At what biaxial strain in the (0001) plane does the density of MgZn4CuO6 (P3m1) come to 4.902 g/cm³, within a tolerance of 0.010 g/cm³? Calculations with PBE in VASP 6.6.1 are used to find out. Calculations for this entry are available only at -3, -1.5, 0, +1.5 and +3 %.

The search begins at +1.5 %, where the result is 4.954 g/cm³. So far the result is too high. It is known that stretching a crystal usually lowers its density, so +3 % is the natural next step, and it gives 4.901 g/cm³. The result lies within the allowed deviation from the target, so the search ends after two runs.